We now ask which of 12 crystals of three elements has a volume per atom of 26.50 Å³, within 0.60 Å³, calculating the volume per atom for one candidate at a time with PBE in VASP.

To steer the search we use the mean atomic mass, which is already known for every candidate, as shown in the table below.

```
candidate           mean atomic mass (u)
Ca5Ni2Ag (I4/mcm)                     53
CaHgSn2 (P4/mmm)                     120
LaCr12C6 (R-3m)                       44
Dy3Ga2Ni6 (Im-3m)                     89
NiPtRu2 (P3m1)                       114
Ca2GeO4 (Pbam)                        31
Nd5Fe6Bi18 (F-43m)                   166
ZrTiSi2 (P-6m2)                       49
HfZn5Ni (P4/mmm)                      81
La2InNi2 (P4/mbm)                    102
NbAg3Se4 (P-43m)                      92
In2Ni3Sn2 (C2/m)                      92
```

Among crystals of three elements, a higher mean atomic mass has mostly gone together with a larger volume per atom in earlier results. We use this trend to decide which candidate to try next.

1. The first candidate is LaCr12C6, and the calculation gives a volume per atom of 10.51 Å³.
2. As the last result is too low, we pick CaHgSn2, whose mean atomic mass of 120 u is higher, and find 26.47 Å³.

The result lies close enough to the target of 26.50 Å³, and this crystal is therefore the one sought.